For 10 films with (010) faces, the question is which one has a surface energy of 3.45 J/m², give or take 0.09 J/m². The surface energy of each candidate is calculated in turn with PBEsol in the unnamed code.

Each candidate's mean nearest-neighbour distance comes from earlier calculations and is shown in the following table.

```
candidate        crystal structure    film  mean nearest-neighbour distance (Å)
Lu2Se3(010)                   Immm   5.5 Å                               2.6832
AlGaIn2As4(010)                 Cm   8.3 Å                               2.4877
BiSb3Te5Se(010)                 Cm   6.4 Å                               2.8282
In3Sn(010)                      Cm  11.0 Å                               2.8370
Ta2Mo2AsP3(010)                 Cm   6.6 Å                               2.4315
W2C(010)                      Pbcn  12.1 Å                               2.0777
GaIn3Te4(010)                  P-1  20.9 Å                               2.9608
PtIrSiGe(010)               Pmc2_1  18.2 Å                               2.4176
ScMnNi2P2(010)              Pmc2_1   6.9 Å                               2.3150
SiO2(010)                   Pna2_1  14.1 Å                               1.6011
```

For films with (010) faces, earlier results suggest that the surface energy is mostly lower where the mean nearest-neighbour distance is larger. Candidates are chosen with this in mind. For PtIrSiGe(010), the first candidate, the result is 2.13 J/m². Too low. The search turns to W2C(010), whose mean nearest-neighbour distance of 2.0777 Å is smaller, and finds 3.51 J/m². This crystal is the one that was looked for, found after two runs.